# Target volume per atom within crystals of space group P6_3/mmc

Which of these 10 crystals of space group P6_3/mmc has a volume per atom of 19.330 Å³, give or take 0.500 Å³? We work through them one by one with MACE-MPA-0 runs in MACE 0.3.16. Here is the mean atomic mass for every candidate, known before the search:

| candidate | mean atomic mass (u) |
|---|---|
| ScHfSi | 84 |
| Ti3C2 | 34 |
| MnBeN2 | 23 |
| C | 12 |
| Ta2Sb | 161 |
| Nb2SnC | 79 |
| Nb2Hg | 129 |
| Hf2S | 130 |
| Nb2GaC | 67 |
| LuAuO2 | 101 |

In earlier results for crystals of space group P6_3/mmc, those with a higher mean atomic mass mostly showed a larger volume per atom. So we lean on the mean atomic mass when choosing.

First candidate: MnBeN2, with a volume per atom of 7.308 Å³. Below target. Next is Hf2S, with a higher mean atomic mass (130 u). Result: 19.602 Å³. This is the crystal we were looking for, found after two runs.